# Finding a given bulk modulus among crystals with the antifluorite structure

The bulk modulus of 9 crystals with the antifluorite structure is calculated one by one with HSE06 (unnamed code) until one reaches 99 GPa within 3 GPa. Formation energy for each candidate, from earlier calculations:

| candidate | formation energy (eV/atom) |
|---|---|
| Zn2Si | 0.1216 |
| In2Pd | −0.5412 |
| Mg2C | 0.2130 |
| Cd2Si | 0.2119 |
| Zn2Sn | 0.1272 |
| Al2Co | −0.0787 |
| Zn2Ge | 0.0652 |
| In2Rh | −0.4484 |
| Be2C | −0.3169 |

Previous results for crystals with the antifluorite structure: higher formation energy, mostly lower bulk modulus. Used to order the candidates.

Began with In2Rh, which gives 105 GPa.

Above target. The next candidate, Be2C, has a higher formation energy of −0.3169 eV/atom and returns 213 GPa.

Away from the target with Be2C, contrary to what formation energy suggested. Continuing the search. Since the value is too high, we look for a higher formation energy. Mg2C has 0.2130 eV/atom. It gives 100 GPa.

Accepted as the crystal looked for. Total: three runs.